Question: which of the 8 crystals that contain cadmium reaches an effective hole mass of 0.178 mₑ, within 0.010 mₑ? It is answered by calculating one candidate at a time with PBEsol in GPAW.

For each candidate, earlier calculations provide the band gap:

\begin{tabular}{lr}
\hline
candidate & band gap (eV) \\
\hline
ZnCd2S3 (C2) & 1.24 \\
MgZnCd2TeS3 (P1) & 1.33 \\
ZnCd3Te4 (P3m1) & 0.69 \\
Be2Cd4Se3S3 (P3m1) & 0.95 \\
CdPbSe2 (Cm) & 1.05 \\
MgCd5SeS5 (P3m1) & 0.93 \\
Mg2ZnCdS4 (Cm) & 2.04 \\
ZnCdSe2 (R3m) & 0.63 \\
\hline
\end{tabular}

Guide for the choice: in earlier results for crystals that contain cadmium, the effective hole mass is mostly larger where the band gap is larger. Starting with ZnCd2S3, the result is 0.312 mₑ. Too high. Next is MgCd5SeS5, chosen for its smaller band gap of 0.93 eV, and it gives 0.394 mₑ. This is a step in the wrong direction: MgCd5SeS5 does not follow the rule of thumb, showing that band gap is not the only factor. The search continues. Since the value is too high, the search moves to a smaller band gap. The choice is ZnCdSe2 (0.63 eV), which gives 0.173 mₑ. Since this result meets the target within the tolerance, this crystal is the answer.